### Worked exercise: searching crystals of space group P4/mmm for a given mean nearest-neighbour distance

Problem: among 15 crystals of space group P4/mmm, find one with a mean nearest-neighbour distance within 0.030 Å of 2.031 Å. Method: PET-OMat-S, in UPET 0.3.1, calculating one candidate after another. We already know the mean atomic mass of all candidates:

```json
[
  {"candidate": "ZrVC2", "mean atomic mass (u)": 41.5},
  {"candidate": "TaGa", "mean atomic mass (u)": 125.3},
  {"candidate": "NaEuZn2", "mean atomic mass (u)": 76.4},
  {"candidate": "Ba3ZrSn2O9", "mean atomic mass (u)": 59.0},
  {"candidate": "ScPb2SbO6", "mean atomic mass (u)": 67.7},
  {"candidate": "ScCr2CuS4", "mean atomic mass (u)": 42.6},
  {"candidate": "MnRh", "mean atomic mass (u)": 78.9},
  {"candidate": "CoNiRu2", "mean atomic mass (u)": 79.9},
  {"candidate": "ZrWSe4", "mean atomic mass (u)": 98.5},
  {"candidate": "BaAl2SnO6", "mean atomic mass (u)": 40.6},
  {"candidate": "ZrNb2N3", "mean atomic mass (u)": 53.2},
  {"candidate": "HfCdSeO2", "mean atomic mass (u)": 80.4},
  {"candidate": "CsYZr2O6", "mean atomic mass (u)": 50.0},
  {"candidate": "La2AsN", "mean atomic mass (u)": 91.7},
  {"candidate": "Al5Co4Ru", "mean atomic mass (u)": 47.2}
]
```

Earlier calculations on crystals of space group P4/mmm show that the mean nearest-neighbour distance mostly increases with the mean atomic mass. This rule, which we apply only to crystals of space group P4/mmm, guides the choice.

We start with Al5Co4Ru. The calculation gives 2.489 Å. The result is above the target. The next candidate should have a lower mean atomic mass, so we take BaAl2SnO6 (40.6 u) and obtain 2.035 Å. The result fits the target of 2.031 Å, so this is the crystal we wanted. In all, the search took two runs.